We ask at which pressure the mean nearest-neighbour distance of Mg2Zn3O5 (I-4m2) reaches 1.9658 Å within 0.0020 Å, and answer this with MACE-MPA-0+D3(BJ) calculations in MACE. We compute this quantity only at 0, 3, 6 and 12 GPa.

The search begins at 6 GPa, which yields 1.9517 Å.

So far the value is too low. The known trend that pressure usually brings the atoms closer together points toward 0 GPa, and the run there produces 1.9791 Å.

From a linear estimate, the target lies at about 2.9 GPa. The nearest setting we can use is 3 GPa, and it yields 1.9647 Å.

With this value inside the tolerance around the target of 1.9658 Å, the search concludes.

For reference, the table below gives each run in chronological order.

| pressure (GPa) | mean nearest-neighbour distance (Å) |
|---|---|
| 6 | 1.9517 |
| 0 | 1.9791 |
| 3 | 1.9647 |